Selecting from crystals that contain selenium a crystal with a wanted band gap

Task: search 8 crystals that contain selenium for a band gap of 0.991 eV within 0.090 eV, running LDA+U in the unnamed plane-wave code for one candidate at a time.

The table below lists the mean atomic mass of each candidate, known in advance.

| candidate | structure | mean atomic mass (u) |
|---|---|---|
| Mg4Se3S | R3m | 45.77 |
| TiSe2 | P4_2/mnm | 68.60 |
| Mg2SeS | P3m1 | 39.91 |
| Zn4Se3S | R3m | 66.31 |
| CsLiMoSe4 | F-43m | 78.81 |
| Zn2SeS | P3m1 | 60.45 |
| Cd2SeS | P3m1 | 83.96 |
| Cd4Se3S | R3m | 89.83 |

Guide: in earlier results for crystals that contain selenium, the band gap is mostly smaller where the mean atomic mass is higher.

Calculating Zn2SeS first yields a band gap of 1.640 eV.

To bring the value down, we choose a higher mean atomic mass. Zn4Se3S has 66.31 u and gives 1.422 eV.

Linear estimate from the last two results: a mean atomic mass of about 77.90 u. The closest remaining candidate is CsLiMoSe4, at 78.81 u. It gives 0.995 eV.

This is the one looked for. It agrees with 0.991 eV within the tolerance.